### Which of the crystals of space group P-62m comes closest to the wanted Debye temperature

This search runs through 10 crystals of space group P-62m to find a Debye temperature of 196.51 K, allowing 10.00 K. Calculations with MACE-MPA-0 in MACE are done for one crystal at a time. For all candidates, the mean atomic mass is known in advance. The values are as follows.

| candidate | mean atomic mass (u) |
|---|---|
| Pt6SiGe2 | 149 |
| Ni6SiGe2 | 58 |
| Pd6Si2Ge | 85 |
| PdWGe | 121 |
| ZrMoSi | 72 |
| CoMoSi | 61 |
| Pd6SiGe2 | 90 |
| TaPdSi | 105 |
| AlFe6Ge2 | 56 |
| InAg5 | 109 |

Earlier results for crystals of space group P-62m show that those with a higher mean atomic mass mostly have a lower Debye temperature. This guides the choice.

The search starts with CoMoSi, which gives 525.11 K. The value lies above the target. Next comes Pt6SiGe2, which has a higher mean atomic mass, namely 149 u, and gives 193.50 K. This crystal is the one sought, and the search ends.